Using LDA in VASP, we look through 11 crystals that contain iodine one by one for a maximum zone-centre phonon frequency without LO shift of 192.25 cm⁻¹, within 6.00 cm⁻¹. From previous calculations, the mean nearest-neighbour distance of each candidate is as follows.

| candidate | mean nearest-neighbour distance (Å) |
|---|---|
| CuI (zinc blende) | 2.5431 |
| Na3ICl2 (P-6m2) | 2.8459 |
| CdHgAsI (R3m) | 2.6433 |
| Rb3ICl2 (P-6m2) | 3.2709 |
| LiI (rock salt) | 2.9060 |
| Sr2IBr3 (P-6m2) | 2.9364 |
| CsPbIBr2 (P4/mmm) | 3.1732 |
| Ca2PI (R-3m) | 2.9121 |
| Rb2ICl (R-3m) | 3.3057 |
| Mg2IBr3 (P-6m2) | 2.5894 |
| Cd2IBr3 (P-6m2) | 2.6785 |

For crystals that contain iodine, previous results suggest that the maximum zone-centre phonon frequency without LO shift is usually lower when the mean nearest-neighbour distance is larger. This steers the search.

For CsPbIBr2, the first candidate, the calculated maximum zone-centre phonon frequency without LO shift is 107.64 cm⁻¹. The value falls short of the target, which points to a smaller mean nearest-neighbour distance. The next candidate is Na3ICl2, with 2.8459 Å, giving 239.33 cm⁻¹. The last two results, taken on a straight line, reach the target at a mean nearest-neighbour distance of approximately 2.9629 Å. The candidate closest to this value is Sr2IBr3 (2.9364 Å), for which the result is 189.27 cm⁻¹. The result meets the target of 192.25 cm⁻¹, so this is the crystal we wanted.